**Adjusting pressure to reach a target volume per atom for TaVO5 (P2/m)**

The aim here is to find the pressure for which TaVO5 (P2/m) has a volume per atom of 11.452 Å³, to within 0.050 Å³. Calculations were carried out with SIESTA at the LDA level. Runs are available at 0, 5, 10 and 15 GPa and at no other settings.

We began at 0 GPa, which yields 11.861 Å³.
The value obtained so far is too high. Since pressure lowers the volume per atom, the next run was made at 5 GPa, which gives 11.424 Å³.
This lies within the tolerance, and the search ends here.